What biaxial strain in the (0001) plane gives TiSiC2 (P3m1) the volume per atom we want?

The question here is which biaxial strain in the (0001) plane brings the volume per atom of TiSiC2 (P3m1) to 11.65 Å³, within 0.03 Å³. We answer it with PBEsol calculations in ABINIT. Only 0, +1, +2 and +3 % are available as settings for the runs.

To begin with, a run at 0 % gives 11.59 Å³.

Physics gives a clear hint here, since stretching a crystal usually gives it more volume. As the value so far is too low, the next step is +1 %, which yields 11.74 Å³.

The search ends without a match. Settings 0 % and +1 % sit next to each other and bracket the target of 11.65 Å³, but both results miss it by more than the tolerance. Of the two, 0 % comes closer, with 11.59 Å³. Drawing a straight line between them puts the target at roughly +0.4 %.